Dependence of the density of ZrTa4C5 (R-3m) on the strain along [0001] under uniaxial stress

Calculations with r2SCAN, performed in VASP, are used to find the strain along [0001] under uniaxial stress at which ZrTa4C5 (R-3m) has a density of 12.658 g/cm³, allowing a deviation of 0.007 g/cm³. Calculations are available only at the settings 0, +0.8, +1.6 and +2.4 %.

The search begins at +0.8 %, where the result is 12.607 g/cm³.

The value so far is too low. Since stretching a crystal usually lowers its density, the next run used 0 %, which gave 12.656 g/cm³. The result falls within the tolerance, which ends the search after two runs.